For In4SbAsP2 (Pmm2), we vary the share of In replaced by Al until the shear modulus matches 38.65 GPa to within 0.60 GPa, calculated with PET-OMat-S in UPET. Only the settings 0, 25, 50, 75 and 100 % are admissible for the calculations.

The search begins at 50 %, with a result of 31.11 GPa.

Too low, but a single point leaves the direction open, so a second run follows at 75 %. It yields 34.22 GPa.

The last step went in the right direction but not far enough, so 100 % is next. It gives 38.59 GPa.

This value falls inside the tolerance, which concludes the search.